**A screen of films that contain nitrogen by ionisation energy**

Our aim was to find a candidate among 16 films that contain nitrogen with an ionisation energy within 0.2 eV of 6.6 eV. The calculations were done one crystal at a time in GPAW with r2SCAN.

Earlier calculations give us the band gap of each candidate, listed in the following table.

```
candidate	crystal structure	film	band gap (eV)
CsCSN(100)	Pnma	12.3 Å	4.86
NaCNO(11-20)	R3m	3.5 Å	5.61
ScInN2(010)	Pmc2_1	18.3 Å	1.49
NaNO2(010)	Imm2	5.4 Å	2.94
CsCN(010)	Amm2	8.6 Å	5.00
CuSi2N3(110)	Cmc2_1	14.2 Å	2.36
AlB3P2N2(010)	Cm	4.6 Å	0.70
Al3AsPN(010)	Imm2	7.4 Å	1.12
B3P2N(100)	Imm2	6.0 Å	1.25
YN(110)	rock salt	8.6 Å	0.19
Si3N4(0001)	P6_3/m	5.9 Å	2.84
SrZn2N2(11-20)	P-3m1	3.6 Å	0.66
HfNbNO3(100)	P2_1	5.0 Å	2.71
In3AsPN(11-20)	P3m1	6.0 Å	0.70
Na3PN2O6(010)	Imm2	15.7 Å	2.74
TaNO(001)	C2/m	19.2 Å	2.09
```

Our choice was guided by earlier results for films that contain nitrogen, where those with a larger band gap mostly also have a higher ionisation energy. The first candidate is Al3AsPN(010), and its ionisation energy comes out as 4.9 eV. The result is too low. Si3N4(0001), with a band gap of 2.84 eV, is a candidate with a larger band gap, and it gives 6.3 eV. A straight line through the last two results puts the target at a band gap of about 3.21 eV. Of the candidates left, NaNO2(010) comes nearest (2.94 eV), and it gives 6.7 eV. So this is the crystal we were looking for.